A prescribed lattice parameter a for SiGe (P3m1) and the pressure required to reach it

It is asked at which pressure the lattice parameter a of SiGe (P3m1) reaches 3.879 Å, within 0.003 Å. The question is answered by calculations with Tersoff in LAMMPS. The settings open to calculation are restricted to 0, 1, 2, 3 and 4 GPa.

A value of 3.919 Å results from the first run, at 0 GPa. Because the current result is too high and pressure usually shortens the lattice parameters, the search proceeds to 2 GPa. The value found there is 3.890 Å.

If the last two runs are joined by a straight line, the target is reached at about 2.8 GPa. The nearest setting that can be used is 3 GPa, where the value is 3.877 Å. Since this falls within the tolerance, the search is complete, three runs having been made.